Target: a density of 8.06 g/cm³ for ZrMo3C2N2 (P-3m1), within 0.02 g/cm³. Calculations with r2SCAN in VASP search over biaxial strain in the (11-20) plane. The search is limited to runs at 0, +1, +2 and +3 %.

Starting at 0 % gives 8.17 g/cm³.

So far the result is too high, and stretching a crystal usually lowers its density. The search therefore moves to +2 %: 7.97 g/cm³.

On a straight line through the last two points, the target lies at about +1.1 %. A run at the nearest setting, +1 %, gives 8.07 g/cm³.

That meets the target of 8.06 g/cm³ within tolerance. The search stops here, after three runs.